### Finding the strain along [1-100] under uniaxial stress that gives HfSe2 (CdI2 type) a wanted minimum direct gap

Question: at what strain along [1-100] under uniaxial stress is the minimum direct gap of HfSe2 (CdI2 type) equal to 1.42 eV, within 0.02 eV? Method: r2SCAN+rVV10 calculations with VASP. Only the settings 0, +1.5, +3 and +4.5 % are available for runs.

Start with 0 %: the result is 1.78 eV. The first result, taken at an end of the range, was too high. That leaves settings on one side only, so we go on with +1.5 %, which yields 1.68 eV. A straight line through the last two runs reaches the target at about +5.4 %. The nearest available setting is +4.5 %, which gives 1.43 eV. That is close enough to 1.42 eV, so we stop.